### The density of crystals that contain potassium and a search for a target value

I have 14 crystals that contain potassium to choose from and want one with a density of 1.727 g/cm³, within 0.100 g/cm³. The density is calculated with PBE in the unnamed code, candidate by candidate.

As a guide, here is the known mean atomic mass of each candidate.

| candidate | structure | mean atomic mass (u) |
|---|---|---|
| K3RuW | P-6m2 | 80.44 |
| K3Be | P-6m2 | 31.58 |
| KAs3 | I4/mmm | 65.97 |
| KBa | P4/mmm | 88.21 |
| KBr | zinc blende | 59.50 |
| KH3 | Cu3Au type | 10.53 |
| KZnI3 | P4/mmm | 97.04 |
| KP5 | P6/mmm | 32.33 |
| KGe3Pb | P6_3/mmc | 92.84 |
| KBeCl3 | P4/mbm | 30.89 |
| K2F | antifluorite | 32.40 |
| KI2 | rutile | 97.63 |
| KZnF3 | cubic perovskite | 32.29 |
| K3Rh | Cu3Au type | 55.05 |

For crystals that contain potassium, earlier results suggest that the density is mostly higher where the mean atomic mass is higher. I let this guide the search.

My first calculation is for KZnI3, and it gives 4.210 g/cm³.

Too high, so the next candidate should have a lower mean atomic mass. I pick K2F, with 32.40 u, which gives 1.717 g/cm³.

This crystal meets the requirement, so no further candidates need to be checked.